The aim is to find the pressure at which HfSeS (P-3m1) has a density of 7.366 g/cm³ within 0.050 g/cm³, using PBE+D3(BJ) calculations in GPAW 26.7.0. Runs are available only at 0, 2, 4 and 8 GPa.

At 8 GPa, the starting point, the result is 8.074 g/cm³. Because pressure raises the density, a value that is too high calls for a move toward 4 GPa. That run gives 7.635 g/cm³.

A straight line through the last two runs reaches the target at about 1.5 GPa. The nearest available setting, 2 GPa, gives 7.353 g/cm³. This is within the tolerance, and the search ends.